### Films that contain niobium: search for a crystal with the required ionisation energy

Among 9 films that contain niobium, a crystal with an ionisation energy of 8.0 eV (tolerance 0.1 eV) was sought. Each candidate was calculated in turn with PBEsol in Quantum ESPRESSO 7.5. The band gap of each candidate was already known from earlier calculations and is listed below.

```
candidate	crystal structure	film	band gap (eV)
Cs2NbCuSe4(100)	Fddd	5.7 Å	0.233
LiNbS3(11-20)	R-3	12.3 Å	1.027
NbSi3C4(11-20)	P3m1	6.3 Å	0.292
MgTaNbO6(100)	P-42_1m	4.7 Å	3.077
LiNbS2(10-10)	P6_3/mmc	5.8 Å	0.148
HfNbO4(100)	P-42_1m	9.6 Å	0.415
LiNbO3(0001)	R-3	9.4 Å	4.047
CsNbF6(11-20)	R-3	12.0 Å	5.445
NbCrO4(100)	I-4m2	7.7 Å	0.260
```

Earlier results for films that contain niobium showed that those with a larger band gap mostly had a higher ionisation energy. This trend was used to choose the next candidate.

Run one was done for LiNbS2(10-10) and gave 4.7 eV.

With the result too low, the search moved to a larger band gap: MgTaNbO6(100) (3.077 eV), which gave 8.0 eV.

This crystal matched the requirement, and the search ended after two runs.